Which pressure gives RbPbI2Br (P4/mmm) a lattice parameter c of 5.8451 Å, within 0.0100 Å, is the question here, and calculations with PET-OMat-S in UPET 0.3.1 settle it. Only the settings 0, 1, 2 and 3 GPa enter the calculations, so the answer must come from among them.

The search starts at 0 GPa, where the result is 5.9484 Å.

The search now has a value that is too high. Because pressure usually shortens the lattice parameters, it turns to 1 GPa, and this run produces 5.8483 Å. The value now falls within the tolerance, which ends the search after two runs.